Which of 11 point defects in crystals that contain arsenic has a change in volume per atom of 2.150 %, within 0.200 %? The change in volume per atom is calculated for one candidate at a time with PBEsol in VASP 6.6.1. Earlier calculations provide the distance to the site's neighbours for every candidate, as shown below.

| candidate | crystal structure | defect | mean distance to neighbours (Å) |
|---|---|---|---|
| In2AsN | R3m | 7.14% Sn | 2.3591 |
| Al2InAsP2 | P3m1 | Pb-doped, cell of 24 atoms | 2.6675 |
| AlGaSbAs | Pmm2 | Pb-doped, cell of 32 atoms | 2.8302 |
| Al5GaSbAs3P2 | Cm | 6.67% Zn | 2.4826 |
| Al2InAs3 | P3m1 | Pb-doped, −1% biaxial strain in the (0001) plane, cell of 24 atoms | 2.7373 |
| Al7Sb6As | R3m | 14.3% Zn | 2.6406 |
| InAgAsCl | I2_12_12_1 | Zn-doped, cell of 32 atoms | 2.4311 |
| Ga4InAs5 | I-4 | 25% Be | 2.2496 |
| Al2AsP | R3m | Mg-doped, cell of 28 atoms | 2.5269 |
| Ga6As5P | P3m1 | Zn-doped, cell of 36 atoms | 2.4015 |
| AlGa2Sb2As | P2_1 | Zn-doped, cell of 24 atoms | 2.5797 |

For point defects in crystals that contain arsenic, earlier results indicate that the change in volume per atom mostly rises with the distance to the site's neighbours: a larger distance to the site's neighbours usually means a larger change in volume per atom. This informs the selection.

For Pb-doped Al2InAsP2, the first candidate, the change in volume per atom comes out as 1.655 %. To raise the result, Pb-doped Al2InAs3, with a larger distance to the site's neighbours of 2.7373 Å, is calculated next: 2.066 %. This meets the target of 2.150 % within the tolerance, so the crystal is the one looked for.